The mean nearest-neighbour distance of TiTaWMo (Pmmn) is to be brought to 2.693 Å, within 0.001 Å, by varying the strain along [100] under uniaxial stress. Each run is a PBEsol calculation in VASP. Runs are possible only at the following settings: -3, -1.5, 0, +1.5 and +3 %.

The first run, at 0 %, gives 2.690 Å. +1.5 % is chosen next, because the value is too low and stretching a crystal usually moves its atoms apart. It gives 2.693 Å. The result is close enough to 2.693 Å, and the search is complete after two runs.